This experiment searches 14 crystals of space group Pmmm for a maximum atomic spin moment of 1.852 μB, with a tolerance of 0.100 μB. The maximum atomic spin moment of each candidate is obtained separately with PBEsol in SIESTA. The crystal structures had been relaxed beforehand with PBE.

The density of states near the Fermi level of each candidate is known from earlier calculations and is listed below.

| candidate | DOS within 0.2 eV of the Fermi level (states/eV per atom) |
|---|---|
| Fe2CoNi | 0.997 |
| MnFePdPt | 1.013 |
| CoNiRu2 | 1.312 |
| MnFeCoPt | 0.775 |
| FeNiPt2 | 1.060 |
| CoNi2Cu3 | 0.813 |
| MnFePd5Pt | 0.762 |
| NiPdPt2 | 1.644 |
| MnFeNiPt | 1.028 |
| CoNiPdRu | 1.383 |
| MnFeCo5Pt | 1.222 |
| Ni5Pt | 1.685 |
| CoNiPt2 | 1.179 |
| Fe2CoCu | 0.918 |

Earlier results for crystals of space group Pmmm show that those with a higher density of states near the Fermi level mostly have a smaller maximum atomic spin moment. This guides the choice of candidates. The calculation of MnFeCoPt, as first candidate, yields 3.548 μB. Too high. Moving to a higher density of states near the Fermi level, the search takes MnFeCo5Pt, whose density of states near the Fermi level is 1.222 states/eV per atom, and obtains 2.969 μB. Since the value lies above the target, NiPdPt2 is chosen for its higher density of states near the Fermi level of 1.644 states/eV per atom. Its result is 0.829 μB. Linear estimate from the last two results: a density of states near the Fermi level of about 1.442 states/eV per atom. The closest candidate left is CoNiPdRu, at 1.383 states/eV per atom, which gives 1.815 μB. This crystal meets the target of 1.852 μB, which concludes the search after four runs.